A screen of crystals that contain oxygen by band gap

The target is a band gap of 3.7 eV, within 0.2 eV. There are 13 crystals that contain oxygen to choose from. Candidates are calculated one by one, using PBE in the unnamed plane-wave code. For each candidate, the formation energy has already been calculated. The values are collected below.

| candidate | structure | formation energy (eV/atom) |
|---|---|---|
| AlAuSb4O12 | P2/m | -1.22 |
| BaSrHfTiO6 | F-43m | -3.20 |
| Li2NbVO6 | R-3 | -2.36 |
| AlNi2O4 | I4_1/amd | -1.46 |
| Zn2CdO3 | Cm | -1.25 |
| MgSnO3 | R-3 | -2.06 |
| ScAlO3 | I4/mcm | -3.05 |
| TiSiO4 | P4_122 | -2.89 |
| ScAlMgO4 | R3m | -3.08 |
| Na3LiNb2Sb2O12 | R3 | -2.01 |
| La2Zr2O7 | Fd-3m | -3.49 |
| GaCuO2 | P3m1 | -1.01 |
| Sr4ZrSn3O12 | P4/m | -2.47 |

Earlier results for crystals that contain oxygen show a trend. Those with a higher formation energy mostly have a smaller band gap. This guides the choice. Start with ScAlMgO4. The calculation gives 4.2 eV. That is too high. So the next crystal should have a higher formation energy. The choice is TiSiO4, with a formation energy of -2.89 eV/atom. It gives 3.6 eV. That is close enough to 3.7 eV. So this crystal is the answer. It took two runs.